Which of the crystals that contain cadmium has the wanted bulk modulus

Which of 13 crystals that contain cadmium has a bulk modulus of 155 GPa, within 2 GPa? To find out, we calculate the bulk modulus with PET-MAD-S 1.6 in UPET for one candidate after another.

The table below lists the volume per atom of each candidate, taken from earlier calculations.

```
candidate            volume per atom (Å³)
Cd6Te2SeS3 (P3m1)                   28.96
Zn2CdBr4F2 (I4/mmm)                 24.50
Mg3CdO4 (Pm-3m)                     10.57
Cd3TeSeS (Cm)                       29.57
Zn3Cd3Se2S4 (P3m1)                  23.44
BeCdTeSe (P3m1)                     25.69
Be3CdHgSe5 (Imm2)                   21.45
Cd2Sn2BiSb3 (C2)                    35.65
Sr2CdSe2F2 (P-4m2)                  22.39
Ca4Li2CdHg (R-3m)                   28.02
Zn3Cd5SeS7 (R3m)                    23.52
CdTe (wurtzite)                     35.23
Cd2SnF6 (Cmmm)                      14.01
```

Among crystals that contain cadmium, a larger volume per atom has mostly gone with a lower bulk modulus in earlier results. We use this to pick the next candidate. First we calculate Zn2CdBr4F2, which gives 39 GPa. The value lies below the target. The next candidate, Mg3CdO4, has a smaller volume per atom of 10.57 Å³ and yields 154 GPa. That matches the target of 155 GPa, so this crystal is the one sought.